The mean nearest-neighbour distance of 15 crystals that contain oxygen is calculated one candidate after another with PET-OMat-S in UPET, until one is within 0.020 Å of 2.104 Å. For all candidates the mean atomic mass is known in advance. The values are:

| candidate | structure | mean atomic mass (u) |
|---|---|---|
| NbVO4 | P-42_1m | 34.6 |
| MnCuGe2O6 | R3 | 36.0 |
| AlNO4 | I-4 | 17.5 |
| MgVBiO5 | P2_1/c | 45.5 |
| PrBrO | P4/nmm | 78.9 |
| LiCoO2 | P4/mmm | 24.5 |
| SrSiO3 | cubic perovskite | 32.7 |
| ZrO | rock salt | 53.6 |
| SiSn3O8 | P2 | 42.7 |
| GaInO3 | P6_3/mmc | 46.5 |
| MnZnO3 | I4/mcm | 33.7 |
| La3YO6 | Cm | 60.2 |
| ZnGa2O4 | spinel | 38.4 |
| HfPbO3 | R3m | 86.7 |
| GeO2 | C2/c | 34.9 |

Earlier results for crystals that contain oxygen show that those with a higher mean atomic mass mostly have a larger mean nearest-neighbour distance. This was used to guide the choice.

GeO2 is calculated first. Its mean nearest-neighbour distance is 1.751 Å. Because the result is too low, La3YO6 is calculated next, as its mean atomic mass of 60.2 u is higher. It gives 2.349 Å. A straight line through the last two results puts the target at a mean atomic mass of about 49.8 u. Of the candidates left, GaInO3 comes nearest, with 46.5 u, and it gives 2.018 Å. From the last two results, a linear estimate gives roughly 50.1 u for the mean atomic mass. The candidate left that comes nearest is ZrO (53.6 u). It gives 2.302 Å. Based on the results and the rule used to guide the search, the crystal sought should have a mean atomic mass between 46.5 u and 53.6 u. None of the remaining candidates falls within these limits, so the search was stopped. The nearest value came from GaInO3 (2.018 Å).